Here we're looking for the biaxial strain in the (11-20) plane that gives SiC (wurtzite) a mean nearest-neighbour distance of 1.890 Å, within 0.001 Å. The calculations are done with PBEsol in VASP. The runs are limited to 0, +0.8, +1.6 and +2.4 %, with nothing in between.

Our first run is at 0 %, and it comes out at 1.884 Å. So far the result is too low. The physics helps here: stretching a crystal usually moves its atoms apart. Following that, we pick +1.6 %, which comes out at 1.895 Å. If you draw a straight line through the last two points, it reaches the target near +0.87 %. So we go to +0.8 %, the closest available, and get 1.890 Å. So we're within the tolerance, and that ends the search.